At what share of Si replaced by Ge does the lattice parameter a of PtSi (Pnma) reach 5.676 Å, to within 0.003 Å? We answer this with PBE calculations in CP2K 2026.2. Since calculations could be done at 0, 6.25, 12.5 and 25 % only, the question must be answered among these values.

A first calculation at 6.25 % yields 5.663 Å. The value is below the target. With only one point we cannot tell the direction, so we try 25 % as well, which gives 5.713 Å. A straight line through the last two runs reaches the target at about 11.1 %. The nearest available setting is 12.5 %, which gives 5.678 Å. This is within the tolerance, so the search ends here.